At which strain along [100] under uniaxial stress does the density of states near the Fermi level of Fe3NiP4 (Pm) reach 0.50 states/eV per atom, within 0.01 states/eV per atom? I answer this question with calculations using PBEsol in GPAW. The available data are limited to the settings -1.5, 0, +1.5 and +3 %.

The run at 0 %, with which I began, gives 0.39 states/eV per atom. The result falls short of the target. To learn which way to proceed, I ran a second calculation at +3 %, with the result 0.50 states/eV per atom. The result falls within the tolerance, and two runs were enough to reach it.